### The volume per atom of crystals that contain cadmium and a search for a target value

This part looks for a crystal among 15 crystals that contain cadmium whose volume per atom is 13.4 Å³, with a tolerance of 0.5 Å³. Candidates are calculated one after the other with PET-OMAD-S, using UPET.

Each candidate's mean atomic mass is known in advance and appears in the table below.

```
candidate    structure  mean atomic mass (u)
NaCd              Pmmn                  67.7
Li2Cd5          P4/mbm                  82.3
ZnCd2S3          I-4m2                  64.4
Zn2CdO3           Imm2                  48.5
MgCd6Te6Se          Cm                 110.2
Cd4HgS5         P6_3mc                  81.1
CdSnPbSe3         I4mm                 112.5
MgCd3Ag4         Im-3m                  99.1
CdCuAgGeTe4        I-4                 108.4
CdCl2             Pnnm                  61.1
Cd2SeS              C2                  84.0
Cd2SeS            R-3m                  84.0
Cd2SiSnAs4        Ama2                  83.9
ZnCdTe2          I-42d                 108.2
Zn2Cd3HgSe6         Cm                  95.2
```

The choice of candidates was guided by a trend seen in earlier results for crystals that contain cadmium: those with a higher mean atomic mass mostly have a larger volume per atom.

For the first candidate, Zn2Cd3HgSe6, the calculated volume per atom is 26.2 Å³.

Since the result is above the target, a crystal with a lower mean atomic mass is chosen next. This is Zn2CdO3, whose mean atomic mass is 48.5 u, and it gives 13.1 Å³.

This is within the tolerance of the target, so this crystal is the one that was looked for.